Locating a crystal with a chosen maximum zone-centre phonon frequency without LO shift among crystals that contain germanium

The question here is which of 10 crystals that contain germanium has a maximum zone-centre phonon frequency without LO shift of 248 cm⁻¹ to within 20 cm⁻¹. We calculate the maximum zone-centre phonon frequency without LO shift candidate by candidate with SevenNet-0, using SevenNet.

Earlier calculations give the volume per atom for every candidate, as summarised in the following table.

```
candidate          volume per atom (Å³)
SiGeSn2O8 (I-4m2)                 11.51
Hf2GeSnO8 (Cm)                    13.90
ZrHfGe2O8 (P-4m2)                 10.98
Zn4SiGeO8 (P3m1)                  11.42
CoNi3Si2Ge2 (Pm)                  12.73
Zr3Co3SiGe2 (P-6)                 15.43
Mo2SiGe (Heusler)                 14.83
Ge3P2N2 (Pm)                      16.58
Si3Ge (Pmn2_1)                    21.29
BaAl2AuGe (I4mm)                  22.96
```

Earlier results for crystals that contain germanium show that those with a larger volume per atom mostly have a lower maximum zone-centre phonon frequency without LO shift, and we use this to guide the choice among them.

The search starts with Ge3P2N2, which gives 633 cm⁻¹.

This is too high, so we turn to a crystal with a larger volume per atom: BaAl2AuGe, whose volume per atom is 22.96 Å³. It gives 251 cm⁻¹.

The result falls within the tolerance, so this is the crystal the search was after.